Setting the density of GaIn2Sb3 (Cc) by adjusting the share of In replaced by Al

We want the share of In replaced by Al at which GaIn2Sb3 (Cc) has a density of 5.40 g/cm³, give or take 0.05 g/cm³, and find it with r2SCAN in VASP. The set of possible runs is fixed: 0, 25, 50, 75 and 100 %.

A first calculation at 75 % yields 4.89 g/cm³. That falls short of the target. To find out which way to go, we add a run at 100 %, and it gives 4.62 g/cm³. The linear estimate based on the last two results is about 28 %, so the next run is at 25 %, the nearest available setting. It gives 5.37 g/cm³. That is close enough to the target of 5.40 g/cm³, and the search stops after three runs.

The table below lists every run described above, in the order they were carried out.

| share replaced (%) | density (g/cm³) |
|---|---|
| 75 | 4.89 |
| 100 | 4.62 |
| 25 | 5.37 |